## SrCl2 (fluorite): the pressure required for a prescribed elastic constant C11

For SrCl2 (fluorite), we searched for the pressure yielding an elastic constant C11 of 74.5 GPa within 0.6 GPa, with each run calculated at the PBEsol level in VASP 6.6.1. Runs can be carried out only at 0, 0.5, 1 and 1.5 GPa, with no intermediate settings.

A first calculation at 0 GPa gives a value of 72.9 GPa. With the first run placed at one end of the range of settings and its result too low, all remaining candidates lie on a single side. Among them, 1 GPa comes next, and it gives 78.8 GPa. According to a linear estimate from the last two runs, the target is reached at about 0.27 GPa. At 0.5 GPa, the closest available setting, we find 75.9 GPa. Although the target of 74.5 GPa falls between the results for 0 GPa and 0.5 GPa, which are neighbours among the available settings, neither lies within the tolerance. We therefore report 0.5 GPa as the closest setting, with 75.9 GPa. A straight line through the two results crosses the target at about 0.27 GPa.